Target: an electron affinity of 2.9 eV, within 0.1 eV, among 9 films that contain oxygen. Calculations run one candidate at a time, with rev-vdW-DF2 in CP2K 2026.2. The crystal structures had been relaxed with PBE before these calculations. Known band gap of the candidates, taken from earlier calculations:

```
candidate	crystal structure	film	band gap (eV)
Sr2ZrSnO6(100)	P4/mbm	8.7 Å	2.016
LiNbO3(10-11)	R-3	17.3 Å	3.661
ZrHfSO3(010)	–	10 Å, S at the surface	2.350
ZrHfO4(010)	–	10 Å, O at the surface	3.314
MgTi2O5(001)	Cmcm	5.1 Å	2.705
LaNbO4(001)	I4_1/a	8.8 Å	3.874
BaAgO2(001)	Cmcm	8.7 Å	0.868
ZrHfSeO3(010)	–	10 Å, Se at the surface	1.906
Al2O3(100)	C2/m	5.8 Å	4.229
```

In films that contain oxygen, band gap is a useful guide, since earlier results mostly pair a larger band gap with a smaller electron affinity.

Starting with BaAgO2(001): 3.5 eV. That is too high, so the next candidate should have a larger band gap: ZrHfSeO3(010), with 1.906 eV, which gives 4.8 eV. ZrHfSeO3(010) breaks the rule of thumb: its result lies further from the target. The band gap does not settle everything, and the search continues. Since the value is too high, Al2O3(100) is tried next for its larger band gap of 4.229 eV. It gives 2.9 eV. Found after three runs: this crystal is within the tolerance of the target value.